This search looks among 13 crystals of space group P-4 for a volume per atom of 11.516 Å³ within 0.600 Å³. Each candidate is calculated in turn with PBEsol in VASP 6.6.1.

The table gives the known mean atomic mass of every candidate.

| candidate | mean atomic mass (u) |
|---|---|
| LaSc2Al2Bi3O12 | 55.1 |
| Ge3SnSe8 | 80.7 |
| TaNb2BiO10 | 52.6 |
| Sr3CaTi2Pb2O12 | 50.3 |
| Al2Ga2SbAsP2 | 56.5 |
| ZnSnSbAs | 95.2 |
| La3Sc2Al2BiO12 | 48.1 |
| AlGa3In4N8 | 50.5 |
| Hf3SnSe8 | 107.2 |
| TiSi3O8 | 21.7 |
| Si3SnSe8 | 69.6 |
| TaNb2PO10 | 39.8 |
| ZnSiAsP | 49.8 |

Earlier results for crystals of space group P-4 show that those with a higher mean atomic mass mostly have a larger volume per atom. This guides the choice among the candidates.

1. Starting with Sr3CaTi2Pb2O12, the calculation gives 12.996 Å³.
2. Too high. Next is La3Sc2Al2BiO12, whose mean atomic mass of 48.1 u is lower, with a result of 11.820 Å³.

Here the result is within the tolerance around the target 11.516 Å³, so this is the crystal sought.